We look for the pressure that brings the volume per atom of AlGe2SbTe5 (P3m1) to 28.709 Å³, within 0.050 Å³, using rev-vdW-DF2 calculations in CP2K. We can compute the crystal only at 0, 0.5, 1 and 1.5 GPa.

Starting at 1.5 GPa, we get 28.373 Å³. So far the result is too low, and physics points the way: pressure lowers the volume per atom. The search therefore tries 1 GPa and obtains 28.674 Å³. That is within the tolerance, so the search stops here.